## Search over biaxial strain in the (001) plane for a chosen density of Ti3Al4W9 (C2)

Which biaxial strain in the (001) plane gives Ti3Al4W9 (C2) a density of 12.61 g/cm³, within 0.03 g/cm³? Each run is a MACE-MPA-0 calculation in MACE. The available settings are -0.8, 0, +0.8 and +1.6 %, and no runs can be made at other values.

Run 1 at +1.6 % yields 12.41 g/cm³. The last result is too low, and stretching a crystal usually lowers its density. The next run therefore uses +0.8 % and gives 12.55 g/cm³. Not far enough yet. -0.8 %, further on, yields 12.83 g/cm³. The target lies between the results at -0.8 % and +0.8 %, so the next run is at 0 %: 12.69 g/cm³. No setting meets the tolerance. The target of 12.61 g/cm³ lies between the results for 0 % and +0.8 %, two neighbouring settings, but neither is close enough. The closer one is +0.8 %, at 12.55 g/cm³. A straight line between the two results reaches 12.61 g/cm³ at about +0.46 %.